Runs with PBE in VASP are used to find the pressure at which AlBiO3 (Pmm2) reaches a lattice parameter b of 3.80 Å. A deviation of up to 0.04 Å is accepted. The settings available for runs are 0, 3, 6 and 12 GPa, and no others.

A run at 0 GPa comes first. It gives 4.00 Å. So far the result is too high. Since pressure usually shortens the lattice parameters, the next run uses 3 GPa. The result is 3.94 Å.

A linear estimate from the last two runs points to about 10.0 GPa. We run at 12 GPa, the closest setting available. The result is 3.69 Å. The last two runs, joined by a straight line, hit the target near 8.0 GPa. The closest available setting is 6 GPa, which gives 3.88 Å. The search ends without a match. Settings 6 GPa and 12 GPa are neighbours, and 3.80 Å falls between their results. Neither lies within the tolerance. Closest is 6 GPa, which gives 3.88 Å. Interpolating between the two results gives about 8.5 GPa.